The search concerns BaTiO3 (P4mm): which strain along [100] under uniaxial stress gives a uniaxial stress of 0.9 GPa, within 0.2 GPa? It is carried out with MACE-MPA-0 in MACE. No settings other than -1, -0.5, +0.5 and +1 % are available for runs.

The first run is made at -1 %. Result: -1.8 GPa.

So far the result is too low. It is known that more stretching needs more tensile stress. The next setting was therefore -0.5 %, which gave -0.9 GPa.

A straight line through the two latest results meets the target at about +0.50 %. The setting +0.5 % is taken as nearest and gives 0.9 GPa.

The target is reached within the tolerance, and the search is stopped.